## Finding the biaxial strain in the (0001) plane at which BaSrTi2O6 (R3m) reaches a wanted strain normal to the plane

For BaSrTi2O6 (R3m), we ask which biaxial strain in the (0001) plane gives a strain normal to the plane of 1.06 %, with a tolerance of 0.09 %, and answer it with PBEsol runs in Quantum ESPRESSO. Runs can be performed at -2, -1, +1 and +2 %, but not at any intermediate setting.

The first calculation, at −1 %, yields 0.48 %.
Because a crystal that is stretched in a plane usually gets thinner across it, a value that is too low points toward −2 %. That run gives 1.02 %.
That result meets the target of 1.06 % within the tolerance, and we stop after two runs.